The question here is which of the 14 crystals that contain aluminium comes to an entropy at 298 K of 25.65 J/(K·mol of atoms), to within 0.80 J/(K·mol of atoms). Calculations are done one candidate at a time, with PBEsol in VASP 6.6.1.

Earlier calculations give the following values of mean nearest-neighbour distance for the candidates:

```
candidate    structure  mean nearest-neighbour distance (Å)
Al2CuRh        Heusler                                 2.57
GaAlN2            P3m1                                 1.91
Al3AsP2           P3m1                                 2.38
AlAg3       Cu3Au type                                 2.84
Ta2AlB6           R-3m                                 1.95
Sc3AlN4         I4/mmm                                 2.15
HfAlNi2        Heusler                                 2.60
AlGa2InAs4       I-42m                                 2.48
ScAl2N3          I-4m2                                 1.94
Al4NiOs3         Im-3m                                 2.57
Al3InAs4            Pm                                 2.47
ScAlRh2         P4/mmm                                 2.67
Al4RuOs           Cmmm                                 2.59
Ti2AlRu         P4/mmm                                 2.68
```

For crystals that contain aluminium, earlier results link a larger mean nearest-neighbour distance to a higher entropy at 298 K in most cases, so candidates were chosen with this in mind.

Starting with HfAlNi2, the calculated entropy at 298 K is 33.30 J/(K·mol of atoms).

Too high. Moving to a smaller mean nearest-neighbour distance, the search takes Al3InAs4, at 2.47 Å, which returns 30.38 J/(K·mol of atoms).

Taking the last two results as points on a straight line places the target at a mean nearest-neighbour distance near 2.26 Å. With 2.15 Å, Sc3AlN4 is the nearest remaining candidate. It gives 15.73 J/(K·mol of atoms).

On a linear estimate the target corresponds to a mean nearest-neighbour distance of about 2.37 Å. Among those left, Al3AsP2 lies closest with 2.38 Å. Its result is 23.47 J/(K·mol of atoms).

The search ended without a match. On the results gathered and the rule that guided the search, the wanted crystal should have a mean nearest-neighbour distance between 2.38 Å and 2.47 Å, but none of the untried candidates falls in that range. The closest result was that of Al3AsP2, at 23.47 J/(K·mol of atoms).